Target density for SiGeO4 (P2_1) through adjustment of the pressure

The question here is at which pressure the density of SiGeO4 (P2_1) reaches 3.52 g/cm³, within 0.06 g/cm³. We answer it with PBEsol calculations in VASP 6.6.1. We can run the calculation at 0, 3, 6 and 12 GPa, and at no other setting.

The first run, at 12 GPa, gives 4.26 g/cm³.
The result so far is too high, and pressure raises the density. On that basis the search continues with 6 GPa, which returns 3.85 g/cm³.
Following a straight line through the last two runs leads to roughly 1.2 GPa. The closest available setting, 0 GPa, yields 3.09 g/cm³.
A linear estimate from the last two runs puts the target near 3.4 GPa. We run at 3 GPa, the closest setting available, and get 3.55 g/cm³.
That is close enough to the target of 3.52 g/cm³, and the search stops after four runs.

The runs discussed above are listed in the table that follows, in the order they were performed.

| pressure (GPa) | density (g/cm³) |
|---|---|
| 12 | 4.26 |
| 6 | 3.85 |
| 0 | 3.09 |
| 3 | 3.55 |